### Target volume per atom for SiGe (zinc blende), varying the share of Si replaced by Sn

Target: a volume per atom of 21.21 Å³ for SiGe (zinc blende), within 0.40 Å³, to be reached by adjusting the share of Si replaced by Sn. Runs use PET-MAD-S 1.6 in UPET. The settings open to us are limited to 0, 25, 50, 75 and 100 %.

Starting at 50 %: 24.87 Å³. Too high. With one point the direction is unknown, so the next run is at 100 %, giving 29.08 Å³.

A linear estimate from the last two runs points to about 7 %. The closest available setting, 0 %, gives 21.41 Å³. Target reached within the tolerance after three runs, so no further runs are needed.